Using VASP and r2SCAN, a series of runs was performed on Ga3InSb4 (Amm2) to locate the pressure at which its lattice parameter b equals 8.770 Å within 0.010 Å. Runs can be carried out at 0, 1, 2 and 4 GPa and at no other settings.

The value obtained at 0 GPa, the starting point, is 8.839 Å. So far the value is too high. It is known that pressure usually shortens the lattice parameters. The search therefore continues with 1 GPa, and the result is 8.776 Å. As this lies within the tolerance around the target value, 8.770 Å, the search stops here after two runs.